**Screening sheets that contain tin by minimum direct gap**

The task is to find which of 12 sheets that contain tin has a minimum direct gap of 0.806 eV, within 0.100 eV. The minimum direct gap is calculated for one candidate at a time, with LDA in VASP. For each candidate, the mean nearest-neighbour distance is known from previous calculations. The table collects these values.

```
candidate                            form  mean nearest-neighbour distance (Å)
SnBiSbTe4                    single layer                               3.0402
ScSnSbTe4                    single layer                               2.9514
Sn3Se2S4                         2 layers                               2.5861
SnSe2                            3 layers                               2.7017
PtSnS4                           2 layers                               2.4041
SnS2       turned 180°, S over a deeper S                               2.5612
ZrSnO4                       single layer                               2.0846
SnSb2Te4                         2 layers                               3.0299
SnO2                         single layer                               2.0862
SnBiSbS4                         2 layers                               2.7453
SnTe                         single layer                               2.8838
Sn3TeSeS4                    single layer                               2.6039
```

Among sheets that contain tin, a larger mean nearest-neighbour distance mostly goes with a smaller minimum direct gap. Earlier results show this. The choice of candidate follows from it.

The first candidate is Sn3Se2S4. Its minimum direct gap comes out at 1.097 eV.

This lies above the target. The search moves to a larger mean nearest-neighbour distance. The candidate is SnSe2 (2.7017 Å), and it gives 0.847 eV.

SnSe2 gives 0.847 eV. That meets the target of 0.806 eV. The search took two runs.